Let's find which biaxial strain in the (0001) plane brings the mean nearest-neighbour distance of Zr2HfTi2N5 (R3m) to 2.215 Å, within 0.001 Å. The calculations use r2SCAN in the unnamed code. We can only run the calculation at a fixed set of settings, namely 0, +0.8, +1.6 and +2.4 %.

So first we try +2.4 %. That gives 2.228 Å. The current value is too high. It is known that stretching a crystal usually moves its atoms apart. Following that, the next setting is +1.6 %, with a result of 2.222 Å. A straight line through the last two results hits the target at roughly +0.67 %. The nearest setting to that is +0.8 %, which gives 2.214 Å. This is close enough to the target of 2.215 Å, and we can stop.